Pressure as a handle on the volume per atom of GeSb2Te2Se2 (Imm2)

For GeSb2Te2Se2 (Imm2), the task is to tune the pressure until the volume per atom is 29.66 Å³ to within 0.08 Å³. The calculations were done with r2SCAN in the unnamed plane-wave code. We can only run at 0, 0.5, 1 and 2 GPa, which means the closest match among those is the best we can report.

I started at 0 GPa and got 30.14 Å³. As the value is too high and pressure lowers the volume per atom, the search shifts to 1 GPa. That run gave 29.32 Å³. From the last two runs, a linear estimate gives about 0.59 GPa. The next run is at 0.5 GPa, the closest setting available, and it gives 29.71 Å³. That's within the tolerance, so the search is done.